## Matching a required lattice parameter a within a set of crystals with the half-Heusler structure that contain gold

Aim: among 9 crystals with the half-Heusler structure that contain gold, find one with a lattice parameter a of 6.022 Å (tolerance 0.020 Å). Each candidate is calculated in turn with r2SCAN, using the unnamed plane-wave code.

The mean atomic mass of each candidate is already known:

| candidate | mean atomic mass (u) |
|---|---|
| MgAuSn | 113 |
| ScAuSn | 120 |
| InAuSn | 144 |
| LiGaAu | 91 |
| AlCuAu | 96 |
| LuAuSn | 164 |
| ZnGaAu | 111 |
| LiAuSb | 109 |
| AlGaAu | 98 |

Past results for crystals with the half-Heusler structure that contain gold: where the mean atomic mass is higher, the lattice parameter a is mostly larger too. Choosing candidates on that basis.

1. Began with MgAuSn and got 6.441 Å.
2. That is above the target. Moved to a lower mean atomic mass with LiGaAu, at 91 u. Result: 6.037 Å.

This is the crystal sought (target 6.022 Å). Search stopped after two runs.